For a set of 13 crystals that contain zinc, the task is to find one with a formation energy of -2.0757 eV/atom, within 0.0800 eV/atom. Candidates are calculated one by one with PW91 in SIESTA.

For each candidate, the volume per atom was already available from earlier calculations:

| candidate | structure | volume per atom (Å³) |
|---|---|---|
| MgZnO2 | R-3m | 9.9 |
| ScZnTlO4 | R3m | 13.6 |
| ZnCdAsCl | P-6m2 | 25.8 |
| MgZn4SeS4 | R3m | 21.8 |
| Mg2Zn2HgO5 | R3m | 13.4 |
| BaZn2P2 | I4/mmm | 21.2 |
| ZnGa2Se4 | I-4 | 24.9 |
| Zn3Cd2TeS4 | R3m | 24.4 |
| CdZnS2 | P-3m1 | 19.0 |
| Zn12WMo | R-3m | 16.1 |
| TiZnO3 | C2/m | 11.6 |
| Mg6ZnS7 | R-3m | 18.0 |
| TiZn | CsCl type | 15.4 |

The next candidate was chosen using a trend from earlier results for crystals that contain zinc: a larger volume per atom mostly goes with a higher formation energy. The first candidate is Mg6ZnS7, and its formation energy comes out as -1.4785 eV/atom. Too high, so a crystal with a smaller volume per atom is tried: ScZnTlO4, at 13.6 Å³, which gives -2.0411 eV/atom. The result matches the target of -2.0757 eV/atom within the tolerance, so this crystal is the one sought.